To find which of 9 crystals that contain silicon has a density of 3.6 g/cm³ within 0.3 g/cm³, we run PBEsol calculations in Quantum ESPRESSO, one candidate at a time. The candidates and their known mean atomic mass are as follows.

| candidate | structure | mean atomic mass (u) |
|---|---|---|
| TiNiIr2Si4 | Pm | 75.4 |
| MgSiO3 | R-3 | 20.1 |
| Zr2WSi2 | P4/mbm | 84.5 |
| PtSi | wurtzite | 111.6 |
| SiCO4 | P1 | 17.3 |
| Si8Ge5C | R3m | 42.8 |
| NiRuSi2 | P2_1 | 54.0 |
| ZrSi4GeN8 | C2/m | 27.7 |
| Ca3SiO | Imma | 32.9 |

Earlier work on crystals that contain silicon suggests a helpful rule for them: where the mean atomic mass is higher, the density is mostly higher as well. This guides the choice.

Our first calculation, for SiCO4, yields 2.4 g/cm³. Since the result is below the target, the next candidate should have a higher mean atomic mass. We pick Ca3SiO (32.9 u), which gives 2.7 g/cm³. A linear estimate through the two most recent results gives a mean atomic mass of about 79.7 u. Of the candidates still available, TiNiIr2Si4 lies nearest at 75.4 u, and its result is 9.1 g/cm³. A straight line through the last two results puts the target at a mean atomic mass of about 38.9 u. Of the remaining candidates, Si8Ge5C (42.8 u) comes closest, and it gives 3.6 g/cm³. That makes it the crystal the search was after, and it ends after four runs.